Goal: a mean nearest-neighbour distance of 2.380 Å (within 0.001 Å) for AlP (zinc blende), to be reached by adjusting the biaxial strain in the (001) plane. All runs used PET-OMAD-S in UPET 0.3.1. Runs were possible only at 0, +0.75, +1.5 and +2.25 %.

The first run, at 0 %, gave 2.369 Å.

The value so far was too low. Since stretching a crystal usually moves its atoms apart, the next run used +1.5 %, on the side this pointed to, and gave 2.380 Å.

With 2.380 Å at +1.5 %, the target was met. Search complete after two runs.